This search varies the strain along [100] under uniaxial stress for TaNb3P4 (C2). The target volume per atom is 15.66 Å³, within 0.01 Å³. Each run is a calculation with WC in SIESTA. Runs are possible only at 0, +0.75, +1.5 and +2.25 %.

The first run, at +0.75 %, gives 15.72 Å³. Result so far: too high. From physics, stretching a crystal usually gives it more volume. The search therefore continues with 0 %, which gives 15.66 Å³. This is close enough. The search stops.